The question is which of 15 crystals that contain molybdenum has a volume per atom of 21.9 Å³, within 0.4 Å³. We calculate the volume per atom one candidate at a time with rVV10 in the unnamed plane-wave code.

For reference, the known values of mean atomic mass are:

```
candidate  structure  mean atomic mass (u)
VMoSe3S         P3m1                  69.3
W3MoTeSe7         Cm                 110.7
ReMoO6          Amm2                  47.3
NbWMo2Te8      P-6m2                 124.1
MoSeS            R3m                  69.0
WMo3Te8         Pmm2                 124.4
MoSe3           Cmcm                  83.2
WMoTe4            Pm                 131.7
VMoI6          P-31m                 113.5
TiMoSe4         P2/m                  76.6
MoSe3         P2_1/m                  83.2
ZrMoTe4         P2/m                 116.3
MoTeSe          Pnma                 100.8
Mo3Se2S4       P-3m1                  63.8
W2MoS6          P3m1                  72.9
```

For crystals that contain molybdenum, earlier results point to a trend: the mean atomic mass and the volume per atom mostly rise together. So a higher mean atomic mass suggests a larger volume per atom, and we pick accordingly.

First up is ZrMoTe4, with a volume per atom of 28.3 Å³. Since the value is too high, we try MoSe3 (Cmcm), which has a lower mean atomic mass of 83.2 u. Result: 25.4 Å³. Too high. Next is Mo3Se2S4, whose mean atomic mass is lower at 63.8 u, and it gives 19.3 Å³. Linear estimate from the last two results: a mean atomic mass of about 72.1 u. Among the candidates left, W2MoS6 is closest (72.9 u) and gives 18.5 Å³. The result for W2MoS6 moved away from the target, against the rule of thumb, so mean atomic mass is clearly not the whole story. We carry on. We fell short, so the next pick has a higher mean atomic mass. That is TiMoSe4, with 76.6 u, giving 21.7 Å³. So this is the one, and the search ends here.